For Li4CuAuSb2 (R3m), the band gap is to be brought to 0.94 eV, within 0.01 eV, by choosing the biaxial strain in the (0001) plane. Calculations with PBE0 in the unnamed plane-wave code at different settings settle the question. Before these calculations, the structures were relaxed with PBEsol, which is not the method used for the values themselves. Here the available settings are 0, +1, +2 and +3 %, and results exist for no others.

The search opens with a run at 0 %, which gives 1.15 eV. We started at one end of the available settings, and the value there is too high. Only the settings on the opposite side can help, so the next run uses +2 % and yields 1.04 eV.

A straight line through the last two runs reaches the target at about +3.8 %. The nearest available setting is +3 %, which gives 0.93 eV. This is within the tolerance, so the search ends here after three runs.